The task is to find the pressure that gives Mg2Si (antifluorite) a lattice parameter a of 6.262 Å, to within 0.005 Å. The runs use r2SCAN in VASP. Calculations are available only at the following settings: 0, 1, 2 and 3 GPa.

A first calculation at 0 GPa yields 6.328 Å. The value so far is too high. Since pressure usually shortens the lattice parameters, the next run moves to 2 GPa, which gives 6.261 Å. The search is complete, since the result now meets the target of 6.262 Å within the tolerance. It used two runs.